### Finding the share of F replaced by Cl that gives LiF (rock salt) a chosen mean nearest-neighbour distance

For LiF (rock salt), the mean nearest-neighbour distance is to reach 2.535 Å, within 0.030 Å. The share of F replaced by Cl needed for this is found with PBEsol calculations in Quantum ESPRESSO 7.5. Values can be obtained at 0, 25, 50, 75 and 100 %, but not in between.

The search starts at 75 %. This gives 2.442 Å. This is too low. One run does not show which way to go. So a second run is made at 100 %. It gives 2.531 Å. The result is close enough to the target. The search took two runs.